Aim of these runs: find the share of Se replaced by S at which the band gap of SiSe2 (Ibam) comes to 1.9 eV within 0.1 eV. Method: LDA, program: VASP. Before these calculations I had relaxed all crystal structures with PBE+D3(BJ). Runs are possible at 0, 25, 50, 75 and 100 % only, so I have to work with those points.

Starting point: 100 %, giving 2.4 eV. With the first run at an end of the range and its value too high, only settings on one side remain. I tried 50 % and got 1.9 eV. That is inside the tolerance, and I need no further runs.